Here is how I found the strain along [010] under uniaxial stress at which CuRh (Pmma) has a volume per atom of 13.29 Å³, to within 0.01 Å³. All runs were done with MACE-MPA-0 in MACE 0.3.16. I should add that I can only run the calculations at -2.4, -1.2, 0, +1.2 and +2.4 % and at nothing in between.

I started at 0 % and got 13.21 Å³.

The value so far was too low, and since stretching a crystal usually gives it more volume, the next setting had to lie on the side that corrects this. I chose +2.4 %, which gave 13.29 Å³.

Since this lies within the tolerance, the search was complete after two runs.